Finding the share of Ca replaced by Sn at which Ca2Ta2O7 (Fd-3m) reaches a target density

This search varies the share of Ca replaced by Sn for Ca2Ta2O7 (Fd-3m) until its density comes within 0.070 g/cm³ of 6.981 g/cm³. Each run uses SevenNet-0 in SevenNet 0.13.0. Runs are possible only at 0, 25, 50, 75 and 100 %.

Starting at 75 %, the calculation returns 7.321 g/cm³. The value is too high. To learn which way it moves, we run at 25 % as well and obtain 6.638 g/cm³. By a straight line through the two latest runs, the target falls at about 50 %. The closest setting, 50 %, yields 6.987 g/cm³. That is within the tolerance. The search ends after three runs.

This table collects the runs described above and keeps their original order.

```
share replaced (%)  density (g/cm³)
75                            7.321
25                            6.638
50                            6.987
```